In this search, the setting that changes is the pressure, and the goal is a lattice parameter c of 30.2337 Å for BiSbTe3 (P3m1), within 0.0300 Å. All runs use rev-vdW-DF2 in Quantum ESPRESSO 7.5. The calculations can only be carried out at a fixed set of settings, namely 0, 0.5, 1 and 2 GPa.

We begin at 2 GPa, which gives 29.7744 Å. It is known that pressure usually shortens the lattice parameters. Because the result obtained so far is too low, the next run uses 0.5 GPa, and it yields 30.2186 Å. This is close enough to the target of 30.2337 Å, so the search stops after two runs.